**Na2S (Pnma): determination of the thickness of a film with (001) faces required for a specified electron affinity**

We require the thickness of a film with (001) faces that brings the electron affinity of Na2S (Pnma) to 1.772 eV (tolerance 0.002 eV). Runs were made with GPAW 26.7.0 at the HSE06@PBE level. The geometries used here are those obtained from an earlier relaxation with PBEsol. Runs are limited to 4.2, 8.3, 12.5 and 16.6 Å, and no intermediate settings are available.

We began at 4.2 Å, which gives 1.294 eV. Because the first setting was at the edge of the range and its value was too low, the remaining settings all lie in one direction. 12.5 Å follows and returns 1.773 eV. The search is complete after two runs: 12.5 Å, with a value of 1.773 eV.